The question is which pressure gives WMo7N8 (Cm) a density of 10.136 g/cm³, allowing 0.020 g/cm³. It is settled by PBE calculations in Quantum ESPRESSO 7.5. Runs exist for 0, 3, 6 and 9 GPa only.

At 0 GPa, the starting point, the result is 9.918 g/cm³. So far the result is too low, and pressure raises the density. The search therefore moves to 3 GPa, which gives 10.007 g/cm³. A straight line through the last two runs reaches the target at about 7.3 GPa. The nearest available setting is 6 GPa, which gives 10.094 g/cm³. The last step went the right way but not far enough, so the next run goes further, to 9 GPa. It gives 10.179 g/cm³. Settings 6 GPa and 9 GPa sit next to each other, and their results enclose 10.136 g/cm³ without either falling within the tolerance. Closest is 6 GPa, giving 10.094 g/cm³. A linear estimate puts the target at about 7.5 GPa.